Adjusting biaxial strain in the (010) plane to reach a target density in SiGe2 (C2/m)

The question is: what biaxial strain in the (010) plane brings the density of SiGe2 (C2/m) to 4.411 g/cm³, to within 0.005 g/cm³? The calculations use PBEsol in GPAW 26.7.0. For this question, the set of allowed settings is fixed: -0.5, 0, +0.5 and +1 %.

We start at +0.5 %. The result is 4.341 g/cm³. The next run uses 0 % and gives 4.375 g/cm³. This choice follows from two facts: the value so far is too low, and stretching a crystal usually lowers its density. The linear estimate from the last two runs is about -0.53 %. At -0.5 %, the nearest available setting, the result is 4.408 g/cm³. The value is close enough to the target of 4.411 g/cm³, so no further run is needed.